# Step by step: reaching a chosen mean nearest-neighbour distance in NaBiS2 (R-3m) by changing the thickness of a film with (11-20) faces

We want to find the thickness of a film with (11-20) faces at which NaBiS2 (R-3m) has a mean nearest-neighbour distance of 2.6214 Å, allowing 0.0060 Å either way. Each run is a calculation with r2SCAN in the unnamed plane-wave code. Runs are available at 4.1, 8.1, 12.2 and 16.3 Å and at no other settings.

Starting at 16.3 Å, the calculation returns 2.6835 Å.

The value from the first run, made at the end of the range, is too high. The remaining settings all lie on one side, so 8.1 Å comes next. It yields 2.6188 Å.

That is within the tolerance, and no further runs are needed.